## Mean nearest-neighbour distance of Si9Ge5 (R3m) tuned by biaxial strain in the (10-10) plane

Calculations with PBE in the unnamed plane-wave code were used to find the biaxial strain in the (10-10) plane that brought the mean nearest-neighbour distance of Si9Ge5 (R3m) to 2.419 Å, within 0.003 Å. We could run the calculations at -3, -1.5, 0, +1.5 and +3 %, and at no other settings.

The first run, at 0 %, gave 2.391 Å.

Result too low. Because stretching a crystal usually moves its atoms apart, the search moved to +1.5 %, which returned 2.406 Å.

A straight line through the last two runs reached the target at about +2.8 %. The nearest available setting was +3 %, which gave 2.417 Å.

That met the target within the tolerance. The search was closed after three runs.

The table below records every run, in the order in which it was carried out.

| strain (%) | mean nearest-neighbour distance (Å) |
|---|---|
| 0 | 2.391 |
| 1.5 | 2.406 |
| 3 | 2.417 |